**Finding the pressure that gives Al4In3As4P3 (R3m) the lattice parameter a I want**

Which pressure brings the lattice parameter a of Al4In3As4P3 (R3m) to 3.9819 Å, within 0.0040 Å, can be answered with PET-OMAD-S+D3(BJ) calculations in UPET 0.3.1, and that is what was done here. Only 0, 1.5, 3 and 4.5 GPa are available as settings for the runs.

At 0 GPa, the first result is 4.0329 Å. At this point the result is too high. We know that pressure usually shortens the lattice parameters, so the search moves to 3 GPa, and that run gives 3.9799 Å. That meets the target within the tolerance, so we can stop here.